### Finding the pressure that gives LaAlO3 (R-3c) a target mean nearest-neighbour distance

This workflow looks for the pressure that brings the mean nearest-neighbour distance of LaAlO3 (R-3c) to 2.021 Å, with a tolerance of 0.001 Å. The calculations use SCAN in VASP 6.6.1. Runs are available only at the following settings: 0, 2, 4 and 8 GPa.

The first run, at 8 GPa, gives 2.001 Å. The next setting follows from the fact that pressure usually brings the atoms closer together. Since the value so far is too low, the run is made at 4 GPa, and the result is 2.010 Å. From the last two runs, a linear estimate puts the target at about −0.9 GPa. The run is made at 0 GPa, the nearest available setting, and gives 2.021 Å. This value matches 2.021 Å within the tolerance, which ends the search.